Sr2CoWS6 (Fm-3m) and pressure: a step-by-step search for a wanted maximum atomic spin moment

This search asks which pressure gives Sr2CoWS6 (Fm-3m) a maximum atomic spin moment of 0.5 μB, with a tolerance of 0.1 μB. The answer comes from a series of calculations with LDA in SIESTA. The geometry of each crystal was taken from a previous relaxation, which used PBE as its method. Only 0, 2, 4 and 8 GPa are available as settings for the runs, and any answer must be chosen from among them.

We begin with a first run at 0 GPa, which gives 1.1 μB.

Since the first run sat at the edge of the available settings and its value was too high, all remaining candidates lie on one side. Of these, 4 GPa comes next, and it gives 0.8 μB.

From a linear estimate based on the latest two runs, the target should be reached at about 8.0 GPa. We choose 8 GPa as the nearest setting and obtain 0.5 μB.

The result lies within the tolerance, which means the search is finished. Reaching 0.5 μB took three runs.